# Setting the mean nearest-neighbour distance of YSc5In2N8 (R3m) by strain along [11-20] under uniaxial stress

The aim is the strain along [11-20] under uniaxial stress at which the mean nearest-neighbour distance of YSc5In2N8 (R3m) comes to 2.2567 Å, within 0.0020 Å. The runs use r2SCAN in the unnamed plane-wave code. The accessible settings are limited to 0, +1.5, +3 and +4.5 %.

The search starts at 0 %, which gives 2.2792 Å.

An extreme setting was tried first and returned a value above the target. The search continues on the one side left, with +1.5 %, which gives 2.2685 Å.

A straight line through the two latest results meets the target near +3.2 %, so the next run uses +3 % and gives 2.2572 Å.

That result meets the target of 2.2567 Å within the tolerance. The search stops after three runs.

The runs, in the order performed, are as follows.

```
strain (%)  mean nearest-neighbour distance (Å)
0                                        2.2792
1.5                                      2.2685
3                                        2.2572
```